### The pressure that gives NbBiO4 (I-4m2) a chosen lattice parameter a

The target is a lattice parameter a of 3.9637 Å for NbBiO4 (I-4m2), within 0.0040 Å. The setting to vary is pressure. Each run uses PBE in Quantum ESPRESSO. The settings at which a calculation may be performed are restricted to 0, 5, 10, 15 and 20 GPa.

At 0 GPa, the first run yields 3.9914 Å. So far the result was too high. It is known that pressure usually shortens the lattice parameters. That pointed to 10 GPa as the next setting. The run gave 3.9423 Å. A linear estimate from the last two runs points to about 5.6 GPa. The run at 5 GPa is the nearest possible. Its value is 3.9654 Å. This result is within the tolerance. In total the search used three runs.

Here are all the runs described above. They are listed in the order they were made.

| pressure (GPa) | a (Å) |
|---|---|
| 0 | 3.9914 |
| 10 | 3.9423 |
| 5 | 3.9654 |